Target Young's modulus: a search through crystals with the half-Heusler structure

Among 10 crystals with the half-Heusler structure, one with a Young's modulus of 44 GPa is sought. The tolerance is 6 GPa. Calculations use PBEsol in GPAW 26.7.0 and cover one candidate per run. The formation energy of each candidate is known from earlier calculations. The values are listed below.

| candidate | formation energy (eV/atom) |
|---|---|
| TaCoSn | -0.35 |
| TiCoAs | -0.90 |
| VCoSi | -0.60 |
| TiCoP | -1.09 |
| ZrNiGe | -0.85 |
| NbFeAs | -0.59 |
| ZnCuAs | 0.02 |
| HfPdGe | -0.77 |
| AlGaCu | -0.15 |
| AlGaCo | -0.23 |

For crystals with the half-Heusler structure, earlier results link the formation energy to the Young's modulus. A higher formation energy mostly means a lower Young's modulus. Candidates are chosen accordingly.

First, AlGaCo is tried. Its Young's modulus is 128 GPa. Too high. The next pick is ZnCuAs, whose formation energy is higher, at 0.02 eV/atom. It gives 42 GPa. This crystal matches the target of 44 GPa. The search is complete after two runs.